# Mo6SnS8 (R-3): strain along [0001] under uniaxial stress required for a target mean nearest-neighbour distance

Runs with PBEsol in GPAW 26.7.0 are used to locate the strain along [0001] under uniaxial stress at which the mean nearest-neighbour distance of Mo6SnS8 (R-3) equals 2.417 Å, within 0.001 Å. Only the following settings are open for runs: -1.6, -0.8, 0, +0.8 and +1.6 %.

Starting at −0.8 %, the result is 2.412 Å.

So far the value is too low. The next run uses +0.8 %, chosen because stretching a crystal usually moves its atoms apart. It gives 2.420 Å.

Straight-line estimate: +0.20 %. Next run at the nearest available setting, 0 %. Result 2.416 Å.

The target was 2.417 Å, and this result is within tolerance. Done.